**Finding the biaxial strain in the (001) plane at which InAg (C2/m) reaches a target Fermi velocity**

In this protocol the biaxial strain in the (001) plane is varied until the Fermi velocity of InAg (C2/m), calculated with r2SCAN in VASP, matches 12.16 ×10⁵ m/s within 0.02 ×10⁵ m/s. Runs are available at -1.5, 0, +1.5 and +3 % and at no other setting.

A first calculation at 0 % gives a value of 12.48 ×10⁵ m/s.

This value is too high, and since a single run does not show which way to go, a second run is made at +1.5 %. It gives 12.30 ×10⁵ m/s.

The linear estimate from the last two runs places the target at roughly +2.7 %, so the next run is made at +3 %, the nearest setting available. It gives 12.15 ×10⁵ m/s.

That is close enough to the target, so the search stops at this point, having taken three runs.